Which of these 14 crystals of space group P2_1/m that contain silicon has a density of 6.22 g/cm³, give or take 0.20 g/cm³? We work through them one by one with LDA runs in VASP 6.6.1. For guidance, the mean atomic mass of each candidate, already known:

```
candidate    mean atomic mass (u)
Ni4SiGe3                    60.09
TiVCo2Si2                   45.47
SiGeSnN4                    39.35
PdPtSi2                     89.42
Si7Sn                       39.41
TiMoSi2                     50.00
TiTaSi4                     56.86
Ge2SiN4                     32.77
Si2GeN4                     26.40
HfTiSi2                     70.63
HfTi3Si4                    54.30
Si5Sn                       43.19
Al4CoNi3Si4                 37.94
Co3NiSi2                    48.61
```

Earlier results for crystals of space group P2_1/m that contain silicon show that those with a higher mean atomic mass mostly have a higher density, which helps pick the next candidate.

First candidate: PdPtSi2, with a density of 10.20 g/cm³.

Too high, so we chose TiTaSi4, with a lower mean atomic mass of 56.86 u. It gives 6.70 g/cm³.

Linear estimate: a mean atomic mass of about 52.39 u. The nearest remaining candidate is HfTi3Si4 at 54.30 u, which gives 6.09 g/cm³.

That matches 6.22 g/cm³ within the tolerance, so this is our crystal.